## Density of Sc2TeS2 (Immm) as a function of biaxial strain in the (100) plane

The search determines the biaxial strain in the (100) plane at which the density of Sc2TeS2 (Immm) reaches 3.71 g/cm³ to within 0.01 g/cm³, using PET-OMAD-S calculations in UPET 0.3.1. The runs are restricted to 0, +1.5, +3 and +4.5 %.

At 0 % the result is 3.88 g/cm³.

It is known that stretching a crystal usually lowers its density. As the value obtained so far is too high, +3 % is chosen next and yields 3.71 g/cm³.

The result matches the target of 3.71 g/cm³ within the tolerance, so the search ends after two runs.